The question addressed here is at which biaxial strain in the (001) plane the in-plane stress of LaMnO3 (Pnma) comes to 2.906 GPa, allowing a deviation of 0.300 GPa. Calculations with PBEsol, run in Quantum ESPRESSO, are used to answer it. Runs can be carried out at -1.6, -0.8, +0.8 and +1.6 % and at no other settings.

At -0.8 %, the starting point, the calculation yields -1.481 GPa. The result up to here was too low. Given that more stretching needs more tensile stress, the appropriate next setting was +1.6 %, and it gave 2.914 GPa. This meets the target of 2.906 GPa within the tolerance, and the search stopped after two runs in total. By interpolation between the calculated points, the value would be exactly 2.906 GPa at about +1.596 %.